Among 9 films that contain sulfur, we searched for one with an electron affinity of 4.330 eV, within 0.080 eV, calculating one candidate at a time with GPAW with local orbitals at the PBEsol level. The geometries were taken from earlier relaxations performed with r2SCAN.

Table entries below give the band gap of each candidate as known from earlier calculations.

```
candidate       crystal structure    film  band gap (eV)
HfTiS4(010)                  Cmmm   8.4 Å          0.270
BaMoS4(001)                I4_1/a   4.1 Å          1.665
Cd2SeS(100)                Pmn2_1   8.4 Å          1.523
ZnGa2S4(101)                I-42m  14.0 Å          1.912
Zn2BeS3(11-20)               P3m1   7.3 Å          2.994
Pb3Se2S(11-20)              P-3m1   8.5 Å          1.114
Cd3SeS2(010)                 Imm2  12.6 Å          1.231
ZrHfS4(100)                 I-4m2  10.1 Å          0.801
CdS(10-10)               wurtzite  10.7 Å          1.440
```

Among films that contain sulfur, a larger band gap has mostly gone with a smaller electron affinity in earlier results, and the choice of candidates is guided by this.

We began with BaMoS4(001), whose electron affinity comes out as 4.131 eV.

Since the result falls short of the target, we moved to a smaller band gap and calculated CdS(10-10) (1.440 eV), obtaining 4.598 eV.

A linear estimate from the last two results places the target near a band gap of 1.569 eV. The closest remaining candidate is Cd2SeS(100), with 1.523 eV. It gives 4.393 eV.

This matches the target of 4.330 eV within the tolerance, so this crystal is the one in question.